## Selection by volume per atom within crystals of space group Cmcm

Among 10 crystals of space group Cmcm, a crystal is sought whose volume per atom lies within 0.7 Å³ of 18.5 Å³. The volume per atom is obtained candidate by candidate from PBE calculations in VASP. The mean atomic mass of each candidate is already known and is listed in the following table.

```
candidate     mean atomic mass (u)
CrFe2GeC                      49.7
TaFeO4                        50.1
CaZnIn3Co                     84.8
Na9Sn4                        52.4
Rb2CoBi2                     129.6
ScCrC2                        30.2
Tb2Zn4Ga5Ni3                  78.9
LaMnSi2                       62.5
Ag                           107.9
SrIn2Pt                      128.1
```

Among crystals of space group Cmcm, earlier results indicate that a higher mean atomic mass mostly goes with a larger volume per atom. The selection of candidates is guided accordingly. The first candidate is CaZnIn3Co, whose volume per atom comes out as 21.7 Å³. Since the value exceeds the target, the next candidate was chosen with a lower mean atomic mass. This is LaMnSi2, at 62.5 u, and the result was 18.6 Å³. The result matches the target of 18.5 Å³, so this is the crystal that was looked for.